Using PBEsol in Quantum ESPRESSO 7.5, we calculate the ionisation energy of one candidate after another from 10 films with (010) faces until one comes within 0.1 eV of 5.7 eV.

Each candidate's band gap, known from earlier work of this kind, is given in the table that follows.

| candidate | crystal structure | film | band gap (eV) |
|---|---|---|---|
| HfSnO4(010) | Cmmm | 6.8 Å | 2.700 |
| GaInN2(010) | – | 12 Å, In at the surface | 0.517 |
| ZrO2(010) | Pnma | 3.4 Å | 4.341 |
| LaSi(010) | Pnma | 4.0 Å | 0.238 |
| Al3Ga3Sb2As3P(010) | Cm | 18.4 Å | 0.642 |
| K3Na2Cl5(010) | Immm | 6.1 Å | 4.973 |
| GaHO2(010) | Pnma | 6.0 Å | 2.976 |
| SiGeN2O(010) | Cc | 5.6 Å | 2.069 |
| Ge4TeSeS2(010) | Cm | 7.9 Å | 0.741 |
| TlSn2SbO6(010) | Amm2 | 8.6 Å | 1.569 |

Among films with (010) faces, a larger band gap has mostly gone together with a higher ionisation energy in earlier results, and this is used to choose among the candidates.

1. For the first candidate, Ge4TeSeS2(010), the ionisation energy comes out at 4.9 eV.
2. The result is below the target. We therefore move to a larger band gap and take TlSn2SbO6(010) (1.569 eV), which gives 5.3 eV.
3. The last two results, taken on a straight line, point to a band gap of about 2.397 eV. We therefore take HfSnO4(010), whose band gap of 2.700 eV is nearest, and obtain 7.6 eV.
4. From the last two results, a straight line suggests a band gap of about 1.766 eV. The remaining candidate closest to this is SiGeN2O(010) (2.069 eV), giving 6.4 eV.

The search ends here without a match. Judging by the results so far and the rule that guided the search, the crystal sought should have a band gap between 1.569 eV and 2.069 eV, yet none of the candidates still untried falls in that range. The closest result was that of TlSn2SbO6(010), at 5.3 eV.